Aim: find the biaxial strain in the (001) plane at which Mg3ZnS4 (Pm-3m) has a minimum optical phonon frequency of 57 cm⁻¹, within 2 cm⁻¹. The runs use PET-OMAD-S+D3(BJ) in UPET. Only -2.25, -1.5, -0.75 and 0 % are on offer as run settings.

First run at -2.25 %: 42 cm⁻¹.

As the opening run used the end-most setting and the result was too low, the search can only go one way from here. -1.5 % gave 56 cm⁻¹.

That is near enough to 57 cm⁻¹. Search finished after two runs.